Among 9 crystals of three elements, I searched for one with a density of 8.58 g/cm³, to within 0.20 g/cm³, calculating candidates one by one with SCAN in VASP.

For each candidate the table gives the known mean atomic mass.

```
candidate        mean atomic mass (u)
CsAlF4 (I-4m2)                     39
VBiSe4 (Cm)                        96
Ga3InN4 (Pm)                       48
Ge2Pb5C3 (P3m1)                   122
YIn5N6 (P31m)                      62
NiCuIr (P3m1)                     105
BaTiO3 (R3m)                       47
V2AlC (R3m)                        35
CoNiCu (I4mm)                      60
```

In earlier results for crystals of three elements, the mean atomic mass and the density mostly rise together, with a higher mean atomic mass usually meaning a higher density. This guides my choice. For VBiSe4, the first candidate, I get 6.30 g/cm³. To bring the value up I go to a higher mean atomic mass: Ge2Pb5C3 at 122 u gives 8.49 g/cm³. The result is close enough to 8.58 g/cm³, which makes this the crystal I was after.